# Films that contain germanium with a given ionisation energy

The search seeks, among 15 films that contain germanium, one with an ionisation energy of 8.6 eV to within 0.1 eV, calculating each candidate in turn with SCAN in VASP. Structural relaxation preceded the calculations and was done with r2SCAN.

Earlier calculations give the following band gaps for the candidates.

| candidate | crystal structure | film | band gap (eV) |
|---|---|---|---|
| Al2Ge2O7(001) | C2/c | 13.7 Å | 4.0 |
| Ge2SiN4(010) | P2_1/m | 6.0 Å | 1.6 |
| Si4GeSn(11-20) | P3m1 | 6.1 Å, H-capped | 1.7 |
| GeO2(0001) | P3_221 | 9.5 Å | 4.1 |
| Ge2Sb2Te5(010) | Cm | 12.0 Å | 0.5 |
| GeSiC2(100) | P-4m2 | 4.7 Å, H-capped | 3.0 |
| SiGe(100) | Ama2 | 9.8 Å, H-capped | 1.2 |
| Al2SiGeO7(010) | Cm | 7.8 Å | 3.5 |
| CdGeAs2(110) | I-42d | 8.6 Å | 0.7 |
| ZrSiGe2O8(010) | Cmmm | 9.6 Å | 2.4 |
| Ge2SnN4(010) | P2_1/m | 6.4 Å | 0.9 |
| HfGeO4(10-10) | P6_3mc | 5.2 Å | 1.5 |
| MgGeO2(001) | Pnma | 10.1 Å | 2.0 |
| Si3Ge(110) | Pmma | 4.1 Å, H-capped | 2.9 |
| MgGeP2(110) | I-42d | 8.2 Å | 1.2 |

Among films that contain germanium, a larger band gap has mostly gone with a higher ionisation energy in earlier results. The choice of candidates follows this rule.

1. Calculation begins with Si4GeSn(11-20), whose ionisation energy is 5.0 eV.
2. Too low, so the search turns to a larger band gap, choosing GeO2(0001) (4.1 eV), which gives 8.6 eV.

This crystal meets the criterion, and the search concludes after two runs.